The longitudinal speed of sound of 12 crystals with the Heusler structure is calculated one by one with SevenNet-l3i5 in SevenNet until one comes to 4.7 km/s within 0.1 km/s. The candidates and their mean atomic masses, known in advance:

```
candidate  mean atomic mass (u)
CoRu2Sn                    94.9
FeRu2Sn                    94.2
AlRu2Mo                    81.3
Ru2SiGe                    75.7
TiAlRu2                    69.2
Ru2SiAs                    76.3
MgNi2Sn                    65.1
YInCu2                     82.7
Hf2NiRu                   129.2
FeRu2Bi                   116.7
MnAlFe2                    48.4
MgScCu2                    49.1
```

Among crystals with the Heusler structure, a higher mean atomic mass has mostly gone with a lower longitudinal speed of sound in earlier results. The choice of the next candidate relies on this, within crystals with the Heusler structure only.

Ru2SiGe comes first and gives 5.5 km/s. The result exceeds the target. Next is CoRu2Sn, whose mean atomic mass is higher at 94.9 u, and it gives 5.0 km/s. The next candidate, FeRu2Bi, has a higher mean atomic mass of 116.7 u and gives 3.7 km/s. The search did not find the wanted crystal. Its mean atomic mass should fall between 94.9 u and 116.7 u, going by the rule followed and the results from three runs. No candidate left untried lies in that interval. The closest result was for CoRu2Sn, with 5.0 km/s.